Which of 11 crystals of space group C2/m has a mean nearest-neighbour distance of 2.3530 Å, within 0.0300 Å? This is answered by calculating the mean nearest-neighbour distance of one candidate at a time, with LDA in SIESTA.

Below, the candidates are listed with their mean atomic mass, which did not need to be calculated for the search.

```
candidate,mean atomic mass (u)
NbW6,171
Hf2TiWC4,80
V3S4,40
HfW3Mo2N6,84
FeCoPt,103
Ge3Sn4,99
HfTeSe,128
TaNO,70
MgHgTe10,125
SnSeS,77
NiWSi4,59
```

The choice of candidates is guided by earlier results for crystals of space group C2/m. In these, a higher mean atomic mass has mostly come with a larger mean nearest-neighbour distance.

Ge3Sn4 is calculated first, with a result of 2.8765 Å.

That is above the target. The next candidate therefore has a lower mean atomic mass: V3S4, at 40 u, which gives 2.3144 Å.

By a linear estimate from the last two results, the target corresponds to a mean atomic mass near 44 u. The closest remaining candidate is NiWSi4 (59 u), which yields 2.3375 Å.

The search stops here, since this crystal is the one that was looked for.